The task is to find which of 11 crystals of space group P4/mmm has a maximum atomic spin moment of 1.106 μB, within 0.100 μB. We calculate the maximum atomic spin moment one candidate at a time with MS2 in VASP. A prior PBEsol relaxation fixes the structures used here. For each candidate, the density of states near the Fermi level is known from earlier calculations and appears in the following table.

| candidate | DOS within 0.2 eV of the Fermi level (states/eV per atom) |
|---|---|
| MnFePt6 | 0.690 |
| MnGa2Cu | 0.338 |
| La2VCuO6 | 0.288 |
| FeNiPt2 | 0.631 |
| Fe5Co4Pd | 0.514 |
| MnFeNi6 | 0.411 |
| Ba2TaRuO6 | 0.205 |
| MnGa2Co | 0.377 |
| Fe6CoPt | 0.441 |
| MnGa2Fe | 0.597 |
| La2TiGaO6 | 0.272 |

Within crystals of space group P4/mmm, a higher density of states near the Fermi level mostly means a larger maximum atomic spin moment, as earlier results show. This trend steers the selection.

The first candidate is MnFeNi6, with a maximum atomic spin moment of 3.531 μB. To bring the value down, we pick a crystal with a lower density of states near the Fermi level, Ba2TaRuO6 at 0.205 states/eV per atom. It gives 0.792 μB. A straight line through the last two results puts the target at a density of states near the Fermi level of about 0.229 states/eV per atom. The closest remaining candidate is La2TiGaO6, at 0.272 states/eV per atom, and it gives 0.500 μB. The value for La2TiGaO6 goes the wrong way despite its density of states near the Fermi level. The rule of thumb has limits, and the search carries on. To raise the value, we pick a crystal with a higher density of states near the Fermi level, MnGa2Cu at 0.338 states/eV per atom. It gives 2.481 μB. The linear estimate from the last two results points to a density of states near the Fermi level near 0.292 states/eV per atom. We take La2VCuO6 (0.288 states/eV per atom), the nearest of those left, and get 1.036 μB. That value meets the target, which identifies this crystal and ends the search.